The search covers 14 single layers, and ends when a candidate with an ionisation energy of 8.3 eV, within 0.1 eV, is found. Each r2SCAN+rVV10 calculation is done in VASP. Before these calculations, the structures had been relaxed using r2SCAN.

The candidates and their band gap, taken from earlier calculations, are shown below.

| candidate | band gap (eV) |
|---|---|
| GeAsSe | 2.22 |
| W2SeS3 | 1.85 |
| PbI2 | 2.91 |
| ZrSe2 | 0.89 |
| ZrTiSn2S8 | 0.48 |
| CdMoTeO6 | 3.58 |
| WTe2 | 1.11 |
| CdI2 | 3.16 |
| ScCl3 | 4.38 |
| HfS2 | 1.69 |
| ZrS2 | 1.57 |
| Hf2TeSe2S | 0.46 |
| Hf4Te5Se3 | 0.16 |
| SnAsSe | 2.04 |

In earlier results for single layers, those with a larger band gap have mostly had a higher ionisation energy. This trend, which holds for single layers, is used to guide the choice. First, ZrSe2 is calculated: 6.0 eV. Since this lies below the target, the next candidate is CdMoTeO6, with a larger band gap of 3.58 eV. It gives 8.3 eV. That matches the target of 8.3 eV, and the search stops after two runs.